We seek the strain along [111] under uniaxial stress at which Si (diamond) has a band gap of 0.415 eV, within 0.009 eV. The calculations use PBEsol in FLEUR. The crystal structures were relaxed beforehand with PBE. We can run the calculation at 0, +1, +2 and +3 %, and at no other setting.

The first run is at 0 %. It gives 0.501 eV. An extreme setting was tried first. The value there is too high. Only one direction is left open. Setting +1 % is run next. It yields 0.474 eV. A straight line through the last two runs reaches the target at about +3.2 %. The nearest available setting is +3 %. It gives 0.397 eV. Between +1 % and +3 %, the value passes the target. So we run at +2 %. This gives 0.441 eV. The search ends without a match. Neighbouring settings +2 % and +3 % bracket the target 0.415 eV. Both results lie outside the tolerance. Setting +3 % comes closest, with 0.397 eV. Interpolating between the two gives about +2.6 %.